How the volume per atom of In (I4/mmm) depends on share of In replaced by Ga

For In (I4/mmm), I searched for the share of In replaced by Ga that gives a volume per atom of 22.6 Å³, within 0.2 Å³. The runs used r2SCAN in the unnamed code. The settings available to me are 0, 37.5, 50, 87.5 and 100 %, and nothing in between.

At 37.5 %, the first result is 23.3 Å³. This is too high. I needed a second point to see the direction. At 87.5 % I get 19.1 Å³.

A straight line through the last two runs reaches the target at about 46 %. The nearest available setting is 50 %, which gives 22.2 Å³. So there is no setting that works. 22.6 Å³ lies between what 37.5 % and 50 % give, and they are adjacent. Both results are outside the tolerance. Of the two, 50 % is closer at 22.2 Å³. A straight-line estimate gives about 45 % for the target.